Which of 10 crystals that contain cadmium has a minimum direct gap of 1.5 eV, within 0.1 eV? The minimum direct gap is calculated for one candidate at a time with LDA (VWN) in FLEUR. All structures are those obtained by prior relaxation with PBE+D3(BJ). The table lists the known mean atomic mass of every candidate.

\begin{tabular}{lrr}
\hline
candidate & structure & mean atomic mass (u) \\
\hline
CaCdBr4 & P2/m & 79 \\
CaCdCl4 & C2/m & 49 \\
ZnCd2SnO4 & Amm2 & 59 \\
CdBr2 & R-3m & 91 \\
ZnCdCl4 & C2/m & 53 \\
CdPbI4 & P3m1 & 138 \\
MgCdCl4 & C2/m & 46 \\
CdSnS2 & R3m & 74 \\
CdHgBr4 & P-4m2 & 105 \\
CdSnO2 & I4mm & 66 \\
\hline
\end{tabular}

Earlier results for crystals that contain cadmium show that those with a higher mean atomic mass mostly have a smaller minimum direct gap, which guides the choice of candidates.

ZnCdCl4 is taken first and gives 3.5 eV. Too high, so the search turns to a higher mean atomic mass, choosing CdHgBr4 (105 u), which gives 1.5 eV. The search ends here, as this crystal fulfils the requirement.